Among 10 crystals that contain scandium, we look for one whose maximum zone-centre phonon frequency without LO shift lies within 20.00 cm⁻¹ of 503.25 cm⁻¹. The calculations use UPET at the PET-OMat-S level, one candidate at a time. The volume per atom of each candidate is known from earlier calculations and is listed below.

\begin{tabular}{lrr}
\hline
candidate & structure & volume per atom (Å³) \\
\hline
YScGa2N4 & Pm & 13.947 \\
Sc4AlInN6 & C2/m & 11.295 \\
ScNi2RuO6 & R3 & 10.876 \\
ScCd2AsO6 & P4/mmm & 12.077 \\
ScHf2V & Pmm2 & 20.627 \\
YSc7N8 & C2/m & 11.943 \\
Y2Sc2Si3 & P-6m2 & 25.491 \\
ScInN2 & P-6m2 & 14.409 \\
Sc4Te & P-42\_1c & 24.973 \\
ScHf2AgO6 & I-42m & 12.577 \\
\hline
\end{tabular}

For crystals that contain scandium, earlier calculations indicate that a lower maximum zone-centre phonon frequency without LO shift mostly accompanies a larger volume per atom. The candidates are ranked accordingly.

For the first candidate, ScHf2AgO6, the result is 803.71 cm⁻¹.

As the value exceeds the target, a crystal with a larger volume per atom is chosen next. This is ScHf2V, at 20.627 Å³, and the result is 202.10 cm⁻¹.

The last result is short of the target, so the search moves to YScGa2N4, which has a smaller volume per atom (13.947 Å³). It returns 654.96 cm⁻¹.

Too high. The next choice is ScInN2, whose volume per atom of 14.409 Å³ is larger, and it yields 528.75 cm⁻¹.

The search ends here without a match. On the basis of the results so far and the rule guiding the search, the wanted crystal should have a volume per atom between 14.409 Å³ and 20.627 Å³, but none of the candidates not yet calculated falls in that range. The closest result was that of ScInN2, at 528.75 cm⁻¹.